At what biaxial strain in the (001) plane does the strain normal to the plane of W4Se3S5 (Pm) come to -0.32 %, within a tolerance of 0.03 %? Calculations with GFN1-xTB in tblite 0.8.0 are used to find out. For this question the available runs cover -1, -0.5, +0.5 and +1 % only.

At +0.5 %, the starting point, the calculation yields -0.16 %.

So far the result is too high. It is known that a crystal that is stretched in a plane usually gets thinner across it, so +1 % is the natural next step, and it gives -0.31 %. This meets the target of -0.32 % within the tolerance, and the search is complete.